**Fermi velocity across crystals of space group Pmmm: looking for a match**

I am searching 8 crystals of space group Pmmm for a Fermi velocity of 2.251 ×10⁵ m/s, within 0.050 ×10⁵ m/s, calculating one candidate at a time with rev-vdW-DF2 in VASP 6.6.1. Geometries: relaxed earlier with PBEsol, then kept fixed for these calculations.

For each candidate I already have the mean atomic mass:

| candidate | mean atomic mass (u) |
|---|---|
| NbCoAgRh | 90.7 |
| NbCoAgRu | 90.2 |
| NbCoCuAg | 80.8 |
| CoNiCuPt | 94.1 |
| CoNiPtRu | 103.4 |
| CoNiPtW | 124.1 |
| MnCoNiPt | 91.9 |
| FeCoNiPt | 92.1 |

Among crystals of space group Pmmm, a higher mean atomic mass has mostly gone with a lower Fermi velocity in earlier results, so I let that guide the choice. Candidate 1 is MnCoNiPt. Result: 2.535 ×10⁵ m/s. That is too high, so next is a crystal with a higher mean atomic mass: CoNiCuPt, at 94.1 u. It gives 2.277 ×10⁵ m/s. Close enough to 2.251 ×10⁵ m/s. This is the one.